Finding the biaxial strain in the (11-20) plane that gives Ti4VN5 (R-3m) a chosen mean nearest-neighbour distance

At which biaxial strain in the (11-20) plane does the mean nearest-neighbour distance of Ti4VN5 (R-3m) reach 2.1024 Å, to within 0.0005 Å? Calculations with MACE-MPA-0 in MACE are used to find out. Runs are possible at 0, +0.75, +1.5 and +2.25 % and at no other settings.

We begin at 0 %, which gives 2.0994 Å. As things stand the result is too low. We know that stretching a crystal usually moves its atoms apart, and this points towards +0.75 %. That setting gives 2.1025 Å. That meets the target: at +0.75 % the result is 2.1025 Å, found after two runs. Between the runs, the value should equal 2.1024 Å exactly at about +0.726 %, by interpolation.